**CeO2 (fluorite): locating a target band gap as a function of pressure**

This search addresses the pressure at which CeO2 (fluorite) attains a band gap of 2.093 eV (tolerance 0.007 eV), using GPAW at the PBEsol level. Only the settings 0, 2.5, 5 and 10 GPa were accessible to the calculations.

The search is started at 5 GPa, where 2.022 eV is obtained. The result is too low. Since a single run does not indicate which direction to take, a further calculation at 0 GPa is made, yielding 1.950 eV.

The target is estimated at roughly 9.9 GPa by a straight line through the last two points. The calculation is performed at the nearest available setting, 10 GPa, giving 2.089 eV. With this value, the target of 2.093 eV is reached within the tolerance after three runs, and the search was stopped.